**The effective electron mass of crystals of space group P-3m1: a screening study**

Which of 11 crystals of space group P-3m1 has an effective electron mass of 0.392 mₑ, within 0.010 mₑ? We calculate the effective electron mass with LDA in GPAW 26.7.0, one candidate at a time.

Earlier calculations provide the minimum direct gap of all candidates, listed here.

```
candidate   minimum direct gap (eV)
MgAl2C2                         3.0
Mg2SnS3                         1.3
Mg2ZnO3                         3.4
Rb2PtC2                         1.1
Sr3HfTi2O9                      2.5
Cs2HfF6                         7.5
CaMg2P2                         2.4
MoTeSe                          1.3
Y2Se3                           1.4
CaMg2Bi2                        0.7
CaAl2C2                         1.9
```

For crystals of space group P-3m1, earlier results suggest that the effective electron mass is mostly larger where the minimum direct gap is larger. We use this as a guide.

1. The search begins with Sr3HfTi2O9, for which the effective electron mass is 0.566 mₑ.
2. The value is too high. CaMg2Bi2, whose minimum direct gap is smaller at 0.7 eV, comes next and gives 0.281 mₑ.
3. From a straight line through the two most recent results, the target corresponds to a minimum direct gap of about 1.4 eV. The closest remaining crystal is Y2Se3 (1.4 eV), with a result of 0.365 mₑ.
4. A linear estimate from the last two results places the target near a minimum direct gap of 1.6 eV. The nearest remaining candidate is CaAl2C2 (1.9 eV), which yields 0.381 mₑ.
5. We next take CaMg2P2, whose minimum direct gap of 2.4 eV is closest to the linear estimate of 2.2 eV from the last two results. It gives 0.392 mₑ.

With this result inside the tolerance, the search stops here, after five runs.